Using optB88-vdW in VASP, we calculated the mean nearest-neighbour distance for one candidate at a time in order to find which of 14 crystals that contain indium reaches 2.57 Å within 0.02 Å.

The candidates and their known mean atomic masses are listed in the table below.

| candidate | mean atomic mass (u) |
|---|---|
| MnInFeCo (F-43m) | 71.1 |
| InN (wurtzite) | 64.4 |
| In2TeSe (R3m) | 109.1 |
| In2AsP (P-4m2) | 83.9 |
| InP (wurtzite) | 72.9 |
| In3SbAs2 (Imm2) | 102.7 |
| InAs (wurtzite) | 94.9 |
| ScZnInC2 (P-4m2) | 49.8 |
| GaInAsP (Pmm2) | 72.6 |
| InBN2 (P-4m2) | 38.4 |
| In3SbP2 (Imm2) | 88.0 |
| Ta3In (P4/mmm) | 164.4 |
| InC (rock salt) | 63.4 |
| InCuPd2 (P3m1) | 97.8 |

For crystals that contain indium, previous calculations indicate that those with a higher mean atomic mass mostly also have a larger mean nearest-neighbour distance, and the next candidate was chosen on this basis.

In3SbAs2 was calculated first, with a mean nearest-neighbour distance of 2.70 Å. With the result above the target, the search moved to In3SbP2, whose mean atomic mass is lower at 88.0 u, and obtained 2.62 Å. Joining the last two results by a straight line gives a mean atomic mass of approximately 78.8 u for the target. The candidate nearest to this, In2AsP (83.9 u), returned 2.61 Å. To lower the value, a candidate with a lower mean atomic mass was selected. GaInAsP, with 72.6 u, gave 2.48 Å. Fitting a straight line to the last two results suggests a mean atomic mass of roughly 80.4 u. InP, at 72.9 u, is the closest of the candidates left and gave 2.58 Å. This crystal thus satisfies the target of 2.57 Å and concludes the search.